Screening crystals of space group I-4m2 for Young's modulus

Calculations with PBEsol in VASP 6.6.1 determine the Young's modulus of 10 crystals of space group I-4m2, one at a time, until one comes to 120 GPa, within 3 GPa.

The table lists the volume per atom of each candidate from earlier calculations.

| candidate | volume per atom (Å³) |
|---|---|
| HfNiRuSi2 | 14.1 |
| Ga2InAs3 | 24.5 |
| InNiAu2 | 16.1 |
| Al2GaAsN2 | 14.1 |
| Al3AsP2 | 21.2 |
| Al4GaSb2As3 | 25.2 |
| ZrHfO4 | 14.0 |
| AlIn4As5 | 27.1 |
| Sc2GeTe4 | 28.0 |
| AlGa2AsP2 | 21.1 |

Earlier results for crystals of space group I-4m2 show that those with a larger volume per atom mostly have a lower Young's modulus. This trend guided the choice of candidates.

A first calculation for Sc2GeTe4 yields 78 GPa. With the value too low, the next candidate is Ga2InAs3, with a smaller volume per atom (24.5 Å³). It yields 89 GPa. The result falls short of the target. AlGa2AsP2, whose volume per atom is smaller at 21.1 Å³, follows and gives 118 GPa. The crystal matches the target of 120 GPa. The search ends after three runs.